For TaW (Cmmm), find the strain along [001] under uniaxial stress that gives a Fermi velocity of 6.291 ×10⁵ m/s, within 0.010 ×10⁵ m/s. Method PBEsol, program VASP 6.6.1. Geometries come from an earlier relaxation with PBE. Only -2.25, -1.5, -0.75 and 0 % are available as settings.

First run at -0.75 %: 6.390 ×10⁵ m/s. Too high, and the direction is not yet known, so a second run at -2.25 %: 6.589 ×10⁵ m/s. By a linear estimate the target lies at about 0.00 %. Next run at 0 %, the nearest setting: 6.293 ×10⁵ m/s. This is within tolerance, and the search ends after three runs.